This section identifies which of 12 crystals of space group R3 has a band gap of 2.33 eV, within 0.20 eV. We calculated candidates one by one with PBE in Quantum ESPRESSO.

The candidates and their formation energy, taken from earlier calculations, are given below.

| candidate | formation energy (eV/atom) |
|---|---|
| Cr3FeO6 | -1.73 |
| KNaTaNbO6 | -2.57 |
| Y3GaO6 | -3.03 |
| Lu4AlGa3O12 | -2.79 |
| Ga3In3WO12 | -1.71 |
| BaSc2SnO6 | -2.76 |
| MgTi2MnO6 | -2.69 |
| Li2TaOsO6 | -1.98 |
| Co3IrSi4 | -0.56 |
| HfZnCdGeO6 | -1.96 |
| LaSc2AlO6 | -3.26 |
| TaV2MoO6 | -2.10 |

Earlier results for crystals of space group R3 show that those with a higher formation energy mostly have a smaller band gap. We used this to guide the choice.

1. Ga3In3WO12 was calculated first. It gives 1.97 eV.
2. The result falls short of the target. HfZnCdGeO6, with its lower formation energy of -1.96 eV/atom, gives 2.33 eV.

This crystal meets the target of 2.33 eV, and the search ends.